Searching among crystals that contain beryllium for a target longitudinal speed of sound

Which of 9 crystals that contain beryllium has a longitudinal speed of sound of 6.172 km/s, within 0.300 km/s, is settled here by calculating the candidates one after another with r2SCAN in VASP.

From earlier calculations, the volume per atom is available for every candidate. These values appear in the table that follows.

<table>
<tr><th>candidate</th><th>structure</th><th>volume per atom (Å³)</th></tr>
<tr><td>BeMoO4</td><td>F-43m</td><td>19.741</td></tr>
<tr><td>Be2SiGeAs2P2</td><td>P1</td><td>18.176</td></tr>
<tr><td>MgBeHg2Te4</td><td>P3m1</td><td>31.881</td></tr>
<tr><td>BeSnAs2</td><td>I-42d</td><td>22.278</td></tr>
<tr><td>Be2C</td><td>antifluorite</td><td>6.756</td></tr>
<tr><td>BeO</td><td>P4_2/mnm</td><td>7.140</td></tr>
<tr><td>Be2SiSnSbAs3</td><td>P1</td><td>21.970</td></tr>
<tr><td>BeCdGe2As4</td><td>I-4</td><td>22.477</td></tr>
<tr><td>BeSO4</td><td>I-4</td><td>11.549</td></tr>
</table>

Earlier results for crystals that contain beryllium show that those with a larger volume per atom mostly have a lower longitudinal speed of sound. This guides the choice among the candidates.

A first calculation for Be2C yields 14.565 km/s. Next comes BeCdGe2As4, chosen for its larger volume per atom of 22.477 Å³ because the last result was too high, and it yields 4.876 km/s. Linear estimation from the last two results gives a volume per atom of about 20.374 Å³. Of the remaining crystals, BeMoO4, at 19.741 Å³, lies nearest, and it yields 7.244 km/s. According to a linear estimate from the last two results, the target lies at a volume per atom of about 20.980 Å³. Among those left, Be2SiSnSbAs3 is nearest (21.970 Å³) and gives 5.272 km/s. After four runs, the search ends without a match. Going by the results so far and the rule that guided the search, the wanted crystal should have a volume per atom between 19.741 Å³ and 21.970 Å³, yet none of the untried candidates falls in that range. The closest result was that of Be2SiSnSbAs3, with 5.272 km/s.